Locating the pressure at which TiCu (P4/nmm) reaches a target Fermi velocity

The question is which pressure brings the Fermi velocity of TiCu (P4/nmm) to 3.975 ×10⁵ m/s, within 0.007 ×10⁵ m/s. Calculations with PBEsol in GPAW answer it. The available settings are limited to 0, 1.5, 3 and 6 GPa.

First run, at 0 GPa: 3.935 ×10⁵ m/s. The first run used the setting at one end of the range, and its value came out too low. That leaves only the settings on one side, so 3 GPa is tried next. It gives 4.011 ×10⁵ m/s. The last two runs, joined by a straight line, put the target near 1.6 GPa. The run at 1.5 GPa, the closest setting available, gives 3.974 ×10⁵ m/s. The target is 3.975 ×10⁵ m/s, and this result is within tolerance. The search ends after three runs.